**The share of Mg replaced by Zn at which MgO (rock salt) attains a given transverse speed of sound**

For MgO (rock salt), the aim is a transverse speed of sound of 4.89 km/s, within 0.10 km/s, by adjusting the share of Mg replaced by Zn. Each run is calculated with PET-OMat-S in UPET 0.3.1. Calculations are available only at 0, 25, 50, 75 and 100 %.

A first calculation at 0 % gives 5.79 km/s. The value from the first run, made at an extreme setting, exceeds the target. With the search thus confined to one side, 25 % follows and gives 4.89 km/s. The search thus ends after two runs, the target of 4.89 km/s being met within the tolerance.